Matching a required formation energy within crystals of space group Pmmm that contain palladium

Candidates: 12 crystals of space group Pmmm that contain palladium. The formation energy of each is calculated in turn with PBE in GPAW until one reaches -0.17 eV/atom within 0.01 eV/atom.

For each candidate, volume per atom is already available from earlier calculations:

```
candidate  volume per atom (Å³)
AuPd3Pt                   15.91
MnCoPd2                   14.11
MnFePdPt                  14.46
FeNiPdPt                  13.68
MnCoNiPd                  12.70
CaPdSO                    17.84
Ta2AuPd                   17.02
MnFeNiPd                  13.13
Ni3Pd                     12.11
CuPd3                     14.62
MnCoPdPt                  14.02
MnPdPtRu                  14.42
```

Earlier results for crystals of space group Pmmm that contain palladium show that a larger volume per atom mostly goes with a lower formation energy. This guides the choice among crystals of space group Pmmm that contain palladium.

The search starts with MnFePdPt, which gives -0.15 eV/atom.

The last value is too high. Moving to a larger volume per atom, the next candidate is CuPd3, with 14.62 Å³. It gives -0.05 eV/atom.

Against the rule of thumb, CuPd3 moved the result away from the target. The volume per atom does not determine the outcome alone. The search goes on. Since the value exceeds the target, Ta2AuPd is chosen next for its larger volume per atom of 17.02 Å³. Result: -0.16 eV/atom.

This crystal satisfies the requirement, so no further candidates are checked. Total: three runs.